Looking through crystals of space group Amm2 for the Debye temperature we are after

Here is the question. Which of these 13 crystals of space group Amm2 has a Debye temperature of 301.5 K, within 20.0 K? We calculate the Debye temperature one candidate at a time, with PET-OMat-S in UPET. Here is the mean nearest-neighbour distance of each candidate. We know these from earlier calculations.

| candidate | mean nearest-neighbour distance (Å) |
|---|---|
| Mn3Ru3Ge2 | 2.601 |
| VCr3B3C | 1.950 |
| GaIn3BiAs3 | 2.676 |
| ZrTiVSi3 | 2.639 |
| ZrWSi2Ge2 | 2.742 |
| VW2N3 | 2.146 |
| Ca2GeSn | 2.974 |
| TaCr2WP4 | 2.383 |
| ThLa2Cd3Ir3 | 2.920 |
| NiCu5Sn2 | 2.606 |
| Hf4TiCrC2N4 | 2.163 |
| Zr2CoAg | 2.650 |
| Ta2Cr3CN4 | 2.096 |

We can lean on earlier results for crystals of space group Amm2. In those, the Debye temperature is mostly lower where the mean nearest-neighbour distance is larger. So we pick candidates with that in mind.

First up is Ca2GeSn, which gives 258.9 K. We fell short. So we pick ThLa2Cd3Ir3, which has a smaller mean nearest-neighbour distance of 2.920 Å. The result is 191.7 K. That is a step back. ThLa2Cd3Ir3 moved away from the target, against the trend. So the mean nearest-neighbour distance alone does not decide it. We fell short. So we pick GaIn3BiAs3, which has a smaller mean nearest-neighbour distance of 2.676 Å. The result is 193.6 K. The result is too low, so the next mean nearest-neighbour distance should be smaller. NiCu5Sn2 has 2.606 Å. It gives 298.1 K. This meets 301.5 K within the tolerance. So the search has found its crystal.